At which biaxial strain in the (001) plane does the mean nearest-neighbour distance of K2S3 (Cmc2_1) come to 2.505 Å, within 0.001 Å? Calculations with PBEsol, run in the unnamed code, are used to answer this. Runs can be performed at the following settings only: -3, -1.5, 0, +1.5 and +3 %.

A first run at 0 % gives 2.507 Å.

The value so far is too high. Since stretching a crystal usually moves its atoms apart, −3 % was run next. It gave 2.495 Å.

The results at −3 % and 0 % bracket the target. At −1.5 %, in between, 2.501 Å is obtained.

The results of −1.5 % and 0 %, two neighbouring settings, lie on either side of 2.505 Å. Neither is within the tolerance, so no setting is found. The nearer result is that of 0 %, 2.507 Å. Interpolating linearly gives an estimate of about −0.5 %.